This page records a search for the biaxial strain in the (010) plane that brings the minimum direct gap of SnSiO4 (Cmmm) to 1.83 eV (tolerance 0.02 eV), using PBEsol as implemented in VASP 6.6.1. Calculations are available only at -1, -0.5, 0, +0.5 and +1 %.

Starting at 0 %, the calculation returns 2.07 eV. The value is too high. To establish which way to move, a further run is made at +1 %, with the result 1.83 eV. This result is close enough to the target, within the stated tolerance, and the search ends at this point.